Using UPET with PET-OMat-S, we calculate the elastic constant C44 of 11 crystals of space group F-43m that contain gold one at a time until one comes within 2.0 GPa of 8.0 GPa.

For reference, the following table lists the volume per atom of each candidate, taken from earlier calculations.

```
candidate  volume per atom (Å³)
GaCo4AuS8                16.308
YMgCdAu                  21.811
LiScAuSn                 18.860
NiCuAuSn                 15.772
CdAu2Sn                  21.202
LaGdAu4                  22.347
LuScGaAu                 20.837
ScHfGaAu                 19.387
MnInNiAu                 16.057
LiInAuSn                 21.081
LiAlCuAu                 14.139
```

Looking at earlier results for crystals of space group F-43m that contain gold, a larger volume per atom usually comes with a lower elastic constant C44. The search makes use of this. First up is ScHfGaAu, which gives 47.0 GPa. Too high, so a larger volume per atom is called for. The next choice is LaGdAu4, at 22.347 Å³, and it yields 7.1 GPa. That makes it the crystal the search was after, and it ends after two runs.